## Hydrogen vacancies: selection by defect formation energy

Calculations with PBEsol in VASP are made for one candidate after another, to find which of 9 hydrogen vacancies has a defect formation energy of 1.4 eV within 0.1 eV.

The table below lists the outward shift of the neighbours for each candidate, taken from earlier calculations.

\begin{tabular}{lrrr}
\hline
candidate & crystal structure & defect & mean outward shift of neighbours (Å) \\
\hline
LiHS & Pmc2\_1 & H vacancy (site 2 of 2), cell of 23 atoms & 0.447 \\
LiH2N & I-4 & H vacancy (site 2 of 2), cell of 31 atoms & 0.042 \\
SrHBr & P4/nmm & H vacancy, cell of 23 atoms & 0.035 \\
LiSrH3 & cubic perovskite & H vacancy, cell of 39 atoms & 0.019 \\
NaAl3H6Se2O14 & R-3m & H vacancy, cell of 25 atoms & 0.179 \\
AlFe3H & Pm-3m & H vacancy, cell of 39 atoms & -0.044 \\
CdGeH2O4 & Pm & H vacancy (site 2 of 2), cell of 31 atoms & 0.109 \\
AgH & wurtzite & H vacancy, cell of 35 atoms & -0.126 \\
NiH & rock salt & H vacancy, cell of 31 atoms & -0.016 \\
\hline
\end{tabular}

Earlier results for hydrogen vacancies show that those with a larger outward shift of the neighbours mostly have a higher defect formation energy. This guides the choice of candidates.

The calculation for the H vacancy in NiH, the first candidate, gives a defect formation energy of 0.4 eV.

Since the result is too low, the H vacancy in CdGeH2O4 is chosen next for its larger outward shift of the neighbours of 0.109 Å. The result is 2.7 eV.

By a linear estimate from the last two results, the target corresponds to an outward shift of the neighbours of about 0.038 Å. The nearest remaining candidate is the H vacancy in SrHBr, at 0.035 Å. It gives 1.4 eV.

The H vacancy in SrHBr meets the target with 1.4 eV, after three runs.